Selecting among films with (11-20) faces that contain tellurium by ionisation energy

Which of 9 films with (11-20) faces that contain tellurium has an ionisation energy of 4.940 eV, within 0.060 eV? The ionisation energy is calculated with PBE0@PBE in GPAW 26.7.0, one candidate at a time. The crystal structures were relaxed beforehand with PBEsol.

The following values of band gap come from earlier calculations on the candidates.

| candidate | crystal structure | film | band gap (eV) |
|---|---|---|---|
| Zn3Hg2TeS4(11-20) | – | 8 Å, Te at the surface | 3.076 |
| GeTe(11-20) | R3m | 4.2 Å | 1.445 |
| ZnCdTe2(11-20) | R3m | 4.4 Å | 3.623 |
| MgCdTe2(11-20) | P3m1 | 4.6 Å | 4.056 |
| Li2Ga2TeS3(11-20) | – | 8 Å, Te at the surface | 3.395 |
| NaSbTe2(11-20) | R-3m | 4.4 Å | 2.656 |
| MgZnTe2(11-20) | R3m | 8.8 Å | 3.631 |
| NaBiTe2(11-20) | R3m | 7.9 Å | 2.212 |
| Zn3TeSeS(11-20) | P3m1 | 8.1 Å | 3.517 |

For films with (11-20) faces that contain tellurium, earlier results link the band gap to the ionisation energy: where the band gap is larger, the ionisation energy is mostly higher. The choice of candidates follows this.

The search starts with Li2Ga2TeS3(11-20), which gives 6.788 eV.

This is too high, so a crystal with a smaller band gap is next: GeTe(11-20), at 1.445 eV. It gives 4.955 eV.

This crystal meets the target of 4.940 eV, so the search stops here.